Which of 16 crystals that contain yttrium has a longitudinal speed of sound of 7.65 km/s, within 0.10 km/s? We calculate the longitudinal speed of sound one candidate at a time with MACE-MPA-0 in MACE 0.3.16.

We start from the mean atomic mass, already known for all candidates:

| candidate | structure | mean atomic mass (u) |
|---|---|---|
| YSc2AlN4 | R-3m | 33 |
| Y2PN | P4/mmm | 56 |
| Ba2YNbO6 | Fm-3m | 55 |
| Y2HfGeO7 | Cm | 49 |
| YScSi2O7 | C2/m | 27 |
| YTiAl2O6 | R3 | 29 |
| YAl4Ga3N8 | Cm | 32 |
| Y3SbP2 | Immm | 75 |
| Y3Zn2Cu | P4/mmm | 77 |
| LaY5Nb2O14 | C2/m | 45 |
| YGaN2 | P3m1 | 47 |
| Y3ScNi4Sb4 | P-43m | 86 |
| BaY2FeO6 | R-3 | 47 |
| YSc2GaN4 | P4/mmm | 38 |
| LaYAl2O6 | P4/mmm | 38 |
| YSc2InN4 | R-3m | 44 |

Earlier results for crystals that contain yttrium suggest a rule of thumb. If the mean atomic mass is higher, the longitudinal speed of sound is mostly lower, and this steers the search.

Our first calculation, for Y3SbP2, yields 5.40 km/s. Too low, so we pick YGaN2, with a lower mean atomic mass of 47 u, and get 5.32 km/s. Contrary to the rule of thumb, the value for YGaN2 lies further off, so the mean atomic mass is not the whole story. Since the value is too low, we try YScSi2O7, which has a lower mean atomic mass (27 u). It gives 7.84 km/s. Fitting a straight line to the last two results gives about 29 u for the mean atomic mass. The closest candidate left is YTiAl2O6 (29 u), which yields 8.02 km/s. The result for YTiAl2O6 runs against the rule of thumb, so other factors besides the mean atomic mass play a part. We need a lower result, so we take YAl4Ga3N8, with a higher mean atomic mass of 32 u. The calculation gives 7.62 km/s. So this crystal is the one we look for, found after five runs.